We vary the share of N replaced by As for GaN (wurtzite). The goal is a lattice parameter a of 3.9974 Å, within 0.0400 Å. The calculations use r2SCAN+rVV10 in the unnamed plane-wave code. The calculations can be done only at 0, 33.3, 50, 83.3 and 100 %.

At 0 %, the first run gives 3.1762 Å. The first run was made at an extreme setting. Its result was too low. That leaves only the settings on one side. The next choice is 33.3 %, which gives 3.4369 Å. The last step went the right way but not far enough. So we go further, to 83.3 %. It gives 3.8401 Å. The step went in the right direction. It was not large enough. At 100 % we get 3.9783 Å. The value lies within the tolerance. We stop after four runs.